The aim is to locate the number of layers for which BN (R3m) has a band gap of 4.550 eV, accurate to 0.030 eV, and FLEUR MaX-R8.1 calculations at the LDA level serve this purpose. All crystals were first relaxed at the rev-vdW-DF2 level, and these structures were then used throughout. It should be kept in mind that the available settings are limited to 1, 2, 3 and 4 layers.

The opening run is made at 4 layers and returns 3.891 eV. A value that is too low at the very end of the range leaves only the settings on one side to be tried, and the search accordingly moved to 3 layers, where the result was 4.062 eV. The last step went in the right direction but not far enough, so the next run is made further on, at 2 layers, giving 4.297 eV. The last step did not go far enough, so the search advances to 1 layer, obtaining 4.537 eV. As this result falls within the tolerance around the target of 4.550 eV, the search stopped at this point.